Runs with r2SCAN in GPAW 26.7.0 determine at which share of Pt replaced by Sn the lattice parameter a of Pt2Se3S (single layer) equals 3.72 Å, within 0.01 Å. The available runs cover 0, 25, 50, 75 and 100 % and no other settings.

Starting at 25 %, the calculation gives 3.69 Å.
The value lies below the target. A single run gives no direction, so we try 0 % next and obtain 3.66 Å.
From a linear estimate on the last two points, the target lies at about 50 %. The run at the nearest setting, 50 %, gives 3.73 Å.
This lies within the tolerance of the target, so the search ends here.

The table below gives each run in turn, in the order in which it was made.

```
share replaced (%)	a (Å)
25	3.69
0	3.66
50	3.73
```